Searching among point defects in crystals that contain gallium for a target defect formation energy

The aim is to find which of 10 point defects in crystals that contain gallium has a defect formation energy of 1.645 eV, within 0.100 eV. The defect formation energy is calculated for one candidate at a time with PET-OMAD-S+D3(BJ) in UPET.

For each candidate, the maximum shift of a host atom was already available from earlier calculations:

```
candidate   crystal structure                                                                                defect  max. shift of a host atom (Å)
GaB3SbAs3                Pmm2                                             B vacancy (site 2 of 3), cell of 31 atoms                          0.170
AlGa2As3               Cmc2_1                                            Ga vacancy (site 1 of 2), cell of 23 atoms                          0.356
AlGa6P4N3                 R3m                                             P vacancy (site 1 of 4), cell of 41 atoms                          0.401
Al2GaInSe6                 R3                                                      H interstitial, cell of 31 atoms                          0.313
GaInS2                  P-3m1          In interstitial, +0.75% biaxial strain in the (0001) plane, cell of 33 atoms                          0.323
GaIn3Sb4                 Amm2                                                          Ga vacancy, cell of 31 atoms                          0.530
AlGa2InS6                  R3                                             S vacancy (site 2 of 2), cell of 29 atoms                          1.078
Ga3AlAs4                 P3m1                                                   Ga-on-Al antisite, cell of 32 atoms                          0.004
YSc4GaN6                 P2/m                                             N vacancy (site 1 of 4), cell of 23 atoms                          0.210
GaSe                      R3m  Se vacancy (site 1 of 2), −1.5% biaxial strain in the (0001) plane, cell of 27 atoms                          0.433
```

The next candidate was chosen using a trend from earlier results for point defects in crystals that contain gallium: a larger maximum shift of a host atom mostly goes with a higher defect formation energy.

1. The B vacancy in GaB3SbAs3 is calculated first, with a result of 0.551 eV.
2. The result is below the target, so we choose a crystal with a larger maximum shift of a host atom, namely the Se vacancy in GaSe (0.433 Å). It gives 2.668 eV.
3. The last two results give a linear estimate of about 0.306 Å for the maximum shift of a host atom. Among the candidates left, the H interstitial in Al2GaInSe6 is closest with 0.313 Å, and its result is 0.557 eV.
4. A straight line through the last two results puts the target at a maximum shift of a host atom of about 0.375 Å. Of the remaining candidates, the Ga vacancy in AlGa2As3 comes nearest (0.356 Å), and it gives 3.324 eV.
5. This is too high, so a crystal with a smaller maximum shift of a host atom is next: the In interstitial in GaInS2, whose maximum shift of a host atom is 0.323 Å. It gives 1.672 eV.

The result matches the target of 1.645 eV within the tolerance, so this crystal is the one sought.